The minimum direct gap of GaB2PN2 (I-4m2) is to be brought to 1.264 eV, within 0.005 eV, by varying the biaxial strain in the (001) plane. Each run is an r2SCAN calculation in VASP. The accessible settings are limited to 0, +1.2, +2.4 and +3.6 %.

First run: 0 %, giving 1.197 eV. The value from the first run, taken at an end of the range, is too low. This leaves the settings on one side only, and +1.2 % comes next, giving 1.232 eV.

The last two runs give a linear estimate of about +2.3 %. At +2.4 %, the nearest available setting, the result is 1.265 eV. The result is close enough to 1.264 eV, and the search is complete after three runs.